**Choosing from crystals that contain barium on the basis of band gap**

Which of 12 crystals that contain barium has a band gap of 0.46 eV, within 0.10 eV? The band gap is calculated for one candidate at a time with rev-vdW-DF2 in Quantum ESPRESSO. The calculations start from structures relaxed beforehand with PBEsol. For all candidates the mean atomic mass is available in advance:

```
candidate                  mean atomic mass (u)
BaTiO3 (P6_3/mmc)                            47
BaTiO3 (cubic perovskite)                    47
BaSrTi2O6 (P4mm)                             42
BaAg2GeSe4 (I222)                            93
BaHgP (P6_3/mmc)                            123
BaAgP (P6_3/mmc)                             92
Ba3ZrHf2O9 (P4/mmm)                          67
BaTiO3 (R3m)                                 47
BaClF (P4/nmm)                               64
BaTiO3 (Amm2)                                47
BaInP (P6_3/mmc)                             94
BaTeSe (Fmmm)                               115
```

The choice is guided by earlier results for crystals that contain barium, in which a higher mean atomic mass is mostly accompanied by a smaller band gap. For BaTiO3 (P6_3/mmc), the first candidate, the band gap comes out at 1.91 eV. With the result above the target, Ba3ZrHf2O9 follows, having a mean atomic mass of 67 u, which is higher. Its result is 3.39 eV. With Ba3ZrHf2O9, the search moves away from the target despite the rule of thumb, indicating that more than the mean atomic mass matters. With the result above the target, BaTeSe follows, having a mean atomic mass of 115 u, which is higher. Its result is 0.42 eV. As the value meets the target of 0.46 eV within the tolerance, the search ends with this crystal.